To find a crystal among 10 crystals of space group C2/m with a minimum direct gap of 4.828 eV, within 0.200 eV, the candidates were calculated one by one with PBE, using Quantum ESPRESSO. Earlier calculations had provided the formation energy for every candidate. These values are given in the following table.

| candidate | formation energy (eV/atom) |
|---|---|
| Y4AlN5 | -1.45 |
| LuAlSi2O7 | -3.03 |
| YAlSi2O7 | -3.01 |
| Sc7InN8 | -1.63 |
| Li2Al3AgO6 | -2.31 |
| Sr4ScNbO8 | -3.00 |
| Li2Al3AuO6 | -2.31 |
| LaTaPb2O6 | -2.31 |
| Y6AlGaN8 | -1.33 |
| Li2Al3CuO6 | -2.36 |

Earlier results for crystals of space group C2/m showed that those with a higher formation energy mostly had a smaller minimum direct gap, and this guided the choice of candidates.

The calculation for Li2Al3AgO6, the first candidate, gave 2.798 eV. The value fell short of the target, and LuAlSi2O7, whose formation energy of -3.03 eV/atom was lower, was calculated next. It gave 4.938 eV. It was thus the crystal the search had aimed at, and no further candidates were examined.